Which uniaxial strain along z brings the pressure of MgSe (rock salt) to 0.4 GPa? We accept results within 0.1 GPa. Each run is done with the unnamed plane-wave code at the LDA level. The list of possible settings is fixed: -3, -1.5, -1, -0.5, +0.5, +1, +1.5, +2, +2.5 and +3 %. Runs at other settings are not possible.

Starting point: -1 %. This gives 0.7 GPa. So far the result is too high. From physics, stretching a crystal lowers the pressure in it. The next setting is chosen on the side this points to. +1.5 % gives -1.0 GPa. The last two runs suggest, by a straight line, a setting of about -0.56 %. The closest we can use is -0.5 %. It gives 0.4 GPa. That is within the tolerance of the target. The search ends here.